**Finding a crystal with a chosen minimum direct gap among crystals of space group R-3**

Which crystal should we pick? The candidates are 10 crystals of space group R-3. The goal is a minimum direct gap of 3.219 eV, within 0.200 eV. We compute the minimum direct gap of each candidate separately, with SCAN in VASP. A note on structures. These were relaxed with PBEsol before the calculations here.

The mean atomic mass needs no new calculation. Here are the known values for all candidates.

```
candidate  mean atomic mass (u)
Li8HfO6                   22.00
MgTiB2O6                  18.98
Li2TaNbO6                 38.37
Na2TaNbO6                 41.58
ZrMnO3                    38.83
BaTiB2O6                  30.28
Ba2BiSbO6                 70.14
SnPb6S7                  113.31
MnCoO3                    32.37
YScO3                     36.37
```

For crystals of space group R-3, past results show a trend. When the mean atomic mass is higher, the minimum direct gap is mostly smaller. We let this guide the search.

First up: SnPb6S7. We get a minimum direct gap of 0.308 eV.

To bring the value up, the next candidate has a lower mean atomic mass: Ba2BiSbO6 (70.14 u). The result is 3.085 eV.

We have found the crystal we were looking for. The search is over.